The task is to find the biaxial strain in its plane at which the mean nearest-neighbour distance of Zr2SeS3 (single layer) reaches 2.5412 Å, within 0.0009 Å. This is determined by calculations with PBEsol in Quantum ESPRESSO. Only the settings -0.8, 0, +0.8 and +1.6 % can be run.

The first run, at 0 %, gives 2.5285 Å. Given that the present value is too low and that stretching a crystal usually moves its atoms apart, the appropriate next setting is +0.8 %. It gives 2.5345 Å. A linear estimate from the last two points puts the target near +1.69 %. The run at +1.6 %, the closest available setting, gives 2.5410 Å. The result is within the tolerance, so no further runs are needed. Total: three runs.